### Which share of Si replaced by Sn brings the lattice parameter c of SiO2 (P6_322) to a set value?

At which share of Si replaced by Sn does the lattice parameter c of SiO2 (P6_322) reach 10.0072 Å, within 0.0900 Å? You answer this with SevenNet-0 calculations in SevenNet. For this task, you pick your runs from 0, 25, 50, 75 and 100 % and from nothing else.

The first run, at 100 %, gives 10.3440 Å. The first value is too high, and the setting behind it already lies at the edge of the range. The remaining candidates all lie on one side, and 50 % comes next. It yields 9.4615 Å.

A straight line through the two latest points meets the target at roughly 81 %. At 75 %, the nearest setting, the result is 9.9463 Å. With this result the search is complete.